# Reaching a target volume per atom in Cu3Sn (Pmmn) by adjusting the biaxial strain in the (001) plane

The target is a volume per atom of 14.692 Å³ for Cu3Sn (Pmmn), with a tolerance of 0.010 Å³. Runs with PBE in GPAW are made at different values of the biaxial strain in the (001) plane until it is met. Runs can be carried out at -1.6, -0.8, 0, +0.8 and +1.6 %, and at no other setting.

The first setting tried is 0 %. It gives 14.650 Å³.

Because stretching a crystal usually gives it more volume, the search can respond to a value that is too low in a definite way. It continues with +0.8 %. That run gives 14.698 Å³.

This meets the target of 14.692 Å³ within the tolerance. Two runs were needed in total.